Among 11 crystals that contain calcium, a crystal with a formation energy within 0.100 eV/atom of -0.785 eV/atom is sought. Each candidate is calculated in turn with r2SCAN, using the unnamed plane-wave code.

Values of the volume per atom for all candidates were available from earlier calculations and are collected below.

| candidate | volume per atom (Å³) |
|---|---|
| CaAl2Si2 (P-3m1) | 21.1 |
| CaLa2S4 (I-42d) | 23.6 |
| CaSb2 (P2_1/m) | 29.4 |
| BaSrCa2Sb2O (Imm2) | 30.0 |
| CsRb4Ca2As3 (I4/mmm) | 36.7 |
| CaTiN2 (P-6m2) | 13.7 |
| Ca5SeS4 (C2/m) | 23.7 |
| BaCaHfTiO6 (F-43m) | 13.1 |
| CaNiO2 (Cmcm) | 12.4 |
| Ca2MgHg3O6 (C2/m) | 15.8 |
| CaHf2PbO6 (Imm2) | 13.4 |

Earlier results for crystals that contain calcium show that those with a larger volume per atom mostly have a higher formation energy. This trend guides the choice of candidates.

The first candidate is CaHf2PbO6, with a formation energy of -3.184 eV/atom. The value is too low, so we turn to BaSrCa2Sb2O, whose volume per atom is larger at 30.0 Å³. Its result is -1.827 eV/atom. This is too low, so a crystal with a larger volume per atom is next: CsRb4Ca2As3, with a volume per atom of 36.7 Å³. It gives -0.727 eV/atom. With a result inside the tolerance, this is the crystal sought, found after three runs.